Among 12 crystals of three elements, we search for one with a formation energy of -1.0322 eV/atom, within 0.0900 eV/atom. Candidates are calculated one at a time with r2SCAN in VASP 6.6.1. The mean atomic mass of each candidate is already known:

| candidate | mean atomic mass (u) |
|---|---|
| Cd2AgSn (F-43m) | 112.8 |
| SiGe3Sn2 (P3m1) | 80.6 |
| CaCuAs (I4_1md) | 59.5 |
| Ti3GeC2 (P6_3/mmc) | 40.0 |
| CuPd2Sn (Pmmm) | 98.8 |
| MgCO3 (R-3c) | 16.9 |
| Cu2AuSn (P4/mmm) | 110.7 |
| BeGeN2 (I-42d) | 27.4 |
| Co3SiSn3 (Cm) | 80.1 |
| Sc2SnTe (I-42d) | 84.1 |
| TiPtGe (half-Heusler) | 105.2 |
| ZrGeO4 (P2_1/c) | 38.0 |

The choice is guided by earlier results for crystals of three elements: where the mean atomic mass is higher, the formation energy is mostly higher as well.

The search begins with SiGe3Sn2, at 0.0932 eV/atom. Too high, so we move to a lower mean atomic mass: Ti3GeC2, with 40.0 u, gives -0.9948 eV/atom. This crystal satisfies the target within tolerance and is the one sought.